Using PBE in CP2K, we calculated the electron affinity of one candidate at a time, looking among 9 films that contain zinc for a value of 4.35 eV within 0.04 eV. All crystal structures had been relaxed beforehand with LDA. Before the search, we gathered the band gap of each candidate from earlier calculations:

```
candidate           crystal structure   film  band gap (eV)
ZnSe(110)                 zinc blende  9.8 Å            1.9
MgZn2O3(11-20)                   P3m1  6.4 Å            1.9
ZnGeAs2(110)                    I-42d  4.0 Å            1.0
Zn3Cd2Se2S3(11-20)                R3m  5.9 Å            2.2
Zn5Se2S3(11-20)                   R3m  7.6 Å            2.5
MgZnO2(010)                        Cm  8.1 Å            2.1
ScZnAlO4(11-20)                   R3m  6.4 Å            3.3
TiZnMoO6(010)                      Cm  5.5 Å            2.1
ZnS(11-20)                        R3m  5.6 Å            2.8
```

For films that contain zinc, earlier results indicated that a larger band gap mostly went with a smaller electron affinity. We used this to choose among the candidates.

The search started with Zn5Se2S3(11-20). Its electron affinity was 3.41 eV. The value lay below the target, so the search moved to a smaller band gap. For ZnSe(110), with 1.9 eV, the calculation gave 3.60 eV. Since the value was below the target, the search moved to a smaller band gap with ZnGeAs2(110), at 1.0 eV, which gave 4.33 eV. This crystal fell within the tolerance, so the search was complete after three runs.